Sought: the biaxial strain in the (0001) plane at which GaP (wurtzite) has a minimum direct gap of 1.538 eV, within 0.010 eV. Calculated with PBE in ABINIT. Runs are possible only at the following settings: -1.5, -1, -0.5 and 0 %.

First run at 0 %: 1.284 eV. The result of the first run, made at an end of the range, is too low. Only settings on one side are left, and -1 % comes next, giving 1.451 eV. The last two runs, joined by a straight line, put the target at about -1.52 %. The run at -1.5 %, nearest available, gives 1.536 eV. That is close enough to the target, so the search stops here.